This section looks for the biaxial strain in the (010) plane that gives W3Mo2 (C2/m) a density of 15.543 g/cm³, allowing a tolerance of 0.030 g/cm³. The calculations were carried out with PET-OMAD-S in UPET. For this part of the report, the only settings that could be modelled were -2, -1, 0, +1 and +2 %.

A first run was made at 0 %, and the result is 15.863 g/cm³.

It is known that stretching a crystal usually lowers its density. As the result up to this point was too high, this pointed towards +2 %, which gave 15.546 g/cm³. Since this is within the tolerance, the search stopped at this point, having taken two runs.